This search looks for the biaxial strain in the (10-10) plane at which the maximum zone-centre phonon frequency without LO shift of GaN (wurtzite) equals 676.2 cm⁻¹, with a tolerance of 2.0 cm⁻¹. The calculations are done with HSE06 in VASP. No setting other than 0, +1, +2 and +3 % is available for a run.

Run one is made at +3 % and gives 659.7 cm⁻¹.

A value too low at the extreme setting leaves settings on one side only. Of these, +2 % comes next. Its result is 675.1 cm⁻¹. The target was 676.2 cm⁻¹. This result is within the tolerance, so no further run is needed.